Task: tune the share of Ru replaced by Rh until AlRu (CsCl type) has a basal-plane Drude plasma energy of 5.55 eV, within 0.05 eV. All runs are PBE in VASP 6.6.1. The available settings are limited to 0, 33.3, 66.7 and 100 %, and the answer must be sought among these.

The first run, at 33.3 %, gives 5.66 eV.

Above target. A second run at 100 % should show the direction. It gives 4.82 eV.

The target lies between the results at 33.3 % and 100 %, so next we tried 66.7 %, in between. It gives 5.42 eV.

The target of 5.55 eV falls between the results for 33.3 % and 66.7 %, two neighbouring settings, but neither is within the tolerance. The closest is 33.3 %, at 5.66 eV. A straight line between the two results reaches 5.55 eV at about 49 %.